This page records a search for the pressure that gives NbNiSi4 (F222) a mean nearest-neighbour distance of 2.5506 Å, within 0.0020 Å. All runs were made with PET-MAD-S 1.6 in UPET 0.3.1. Runs may be carried out at 0, 2, 4, 6 and 8 GPa, and at no other settings.

The search is started at 0 GPa, where 2.5594 Å results. It is known that pressure usually brings the atoms closer together. With the current value too high, the search was therefore moved to 4 GPa, which gave 2.5424 Å. Linear estimation from the last two runs points to about 2.1 GPa, so 2 GPa is used as the nearest setting. This yields 2.5505 Å. This result is accepted, as it falls within the tolerance of the target. The search required three runs.

A complete list of the runs described above is given in the following table, in order of execution.

```
pressure (GPa)  mean nearest-neighbour distance (Å)
0                                            2.5594
4                                            2.5424
2                                            2.5505
```